Target: an in-plane stress of -8.81 GPa for TiTaSi4 (F222), within 1.00 GPa. The setting to vary is the biaxial strain in the (010) plane. All runs use r2SCAN in VASP. Settings are fixed in advance. They are -2, -1, +1 and +2 %, and runs are possible at these only.

The search starts at -2 %. The result is -11.23 GPa. So far the result is too low. Since more stretching needs more tensile stress, the search moves to -1 %. That run gives -5.34 GPa. The search ends without a match. The results for -2 % and -1 % bracket -8.81 GPa. No setting lies between them. Neither is close enough. The best is -2 %, which gives -11.23 GPa. A line through both results crosses the target near -1.6 %.